We have 12 crystals of space group R-3m and want the one whose mean nearest-neighbour distance is 2.37 Å, within 0.03 Å. Each candidate gets its own r2SCAN calculation in the unnamed plane-wave code, one after another. For every candidate the mean atomic mass is already known, and here it is:

```
candidate    mean atomic mass (u)
Hf5N4                         105
InCd2N                         88
Hf2Al3Pd                       91
Pt4GeS5                       101
AlAu                          112
Ta2VB6                         53
Cs4GeSnCl12                    64
Ni3SnPbS2                      81
LaHfN2                         86
AlIn3N4                        53
TlBiTe2                       167
Sb                            122
```

So, going by earlier results for crystals of space group R-3m, a higher mean atomic mass mostly means a larger mean nearest-neighbour distance, and that is how the candidate is chosen. The first candidate is InCd2N, with a mean nearest-neighbour distance of 2.54 Å. We're above the target, so we pick Ni3SnPbS2, whose mean atomic mass of 81 u is lower. That gives 2.35 Å. With 2.35 Å, Ni3SnPbS2 meets the target of 2.37 Å. The search took two runs.